# Search over biaxial strain in the (001) plane for a target strain normal to the plane in AlGa2N3 (I-4m2)

We search for the biaxial strain in the (001) plane at which the strain normal to the plane of AlGa2N3 (I-4m2) reaches 0.52 % within 0.10 %, using PBEsol calculations in VASP 6.6.1. The available settings are limited to -1, -0.5, +0.5 and +1 %.

The search begins at +0.5 %, which gives -0.56 %. The current value is too low. Since a crystal that is stretched in a plane usually gets thinner across it, the next run uses -0.5 % and gives 0.55 %. This value is within the tolerance, which ends the search. Between the runs, exactly 0.52 % corresponds to roughly -0.473 %.